The goal is a Debye temperature of 206 K, within 1 K, for PbSe (rock salt). The setting to adjust is the share of Se replaced by S, and each run uses PBEsol in VASP. For this exercise, the available settings are limited to 0, 25, 50, 75 and 100 %.

A first calculation at 0 % yields 204 K. Since the starting setting was an extreme one and its result came out too low, the search can only move in one direction. Trying 25 % gives 209 K. Between the neighbouring settings 0 % and 25 %, the results bracket 206 K, yet both miss the tolerance. Of the two, 0 % comes closest with 204 K. Interpolating linearly, the target would be reached near 10 %.